One candidate at a time, PBE calculations in ABINIT 10.8.3 give the band gap of 11 crystals that contain tin, with the aim of reaching 0.463 eV within 0.100 eV. Structural relaxation had been done earlier, with PBEsol. The following table lists the candidates and their mean atomic masses, which are already known.

```
candidate   structure  mean atomic mass (u)
SnPb4TeS4         R3m                120.33
Si4SnC5           R3m                 29.11
Si2SnO6          C222                 30.10
WSnO5              Pm                 54.65
SnC3O8             C2                 23.56
AgSnB        P6_3/mmc                 79.13
Si2GeSn2Pb       P3m1                 95.57
TaSnC2         P6_3mc                 80.92
CaHfAu2Sn4     P4/mmm                135.92
Ge5SnN8          R-3m                 42.42
SnC3             Imm2                 38.69
```

Since earlier results for crystals that contain tin show that those with a higher mean atomic mass mostly have a smaller band gap, the mean atomic mass of each candidate offered a guide to where its band gap would lie.

For the first candidate, AgSnB, the calculated band gap is 0.000 eV.

This is below the target, and Ge5SnN8 is chosen next for its lower mean atomic mass of 42.42 u. It yields 1.324 eV.

A straight line through the last two results puts the target at a mean atomic mass of about 66.29 u. Of the candidates left, WSnO5 comes nearest (54.65 u), and it gives 0.407 eV.

With a value of 0.407 eV, WSnO5 meets the target of 0.463 eV, after three runs in total.